# Finding the biaxial strain in the (10-10) plane at which WC (WC type) reaches the wanted density

I search for the biaxial strain in the (10-10) plane that gives WC (WC type) a density of 15.466 g/cm³, within 0.020 g/cm³. The runs use PBEsol in the unnamed code. The available runs cover 0, +0.75, +1.5 and +2.25 %, with nothing in between.

I start at 0 % and get 15.806 g/cm³. The value so far is too high. Since stretching a crystal usually lowers its density, I move to +1.5 %, which gives 15.478 g/cm³. That result is close enough to 15.466 g/cm³, and the search ends after two runs.